Finding the right biaxial strain in the (001) plane for a chosen density in AlGa2B2N5 (Imm2)

We want the biaxial strain in the (001) plane at which AlGa2B2N5 (Imm2) has a density of 4.782 g/cm³, to within 0.010 g/cm³, and we find it with rVV10 calculations in the unnamed code. Results can be obtained for -3.6, -2.4, -1.2 and 0 % and nothing in between.

We start at 0 % and get 4.704 g/cm³.

The value so far is too low. Since stretching a crystal usually lowers its density, the next setting to try is -2.4 %, which gives 4.856 g/cm³.

A straight line through the last two runs reaches the target at about -1.2 %. The nearest available setting is -1.2 %, which gives 4.778 g/cm³.

That is close enough, and the search ends.